The aim is to find the thickness of a film with (110) faces at which the minimum direct gap of SnSeS (Imma) reaches 0.87 eV, within 0.03 eV. This is determined by calculations with r2SCAN in the unnamed code. Calculations are available only at the following settings: 5.4, 8.1, 10.8 and 13.5 Å.

The search begins at 8.1 Å, where the result is 1.00 eV. Being above the target, this result calls for a second run to show the direction of change. At 13.5 Å, the value is 0.77 eV. The target lies between the results at 8.1 Å and 13.5 Å, so the next run is made at 10.8 Å, between the two. It gives 0.85 eV. The deviation from 0.87 eV is within the tolerance. The search is therefore complete after three runs.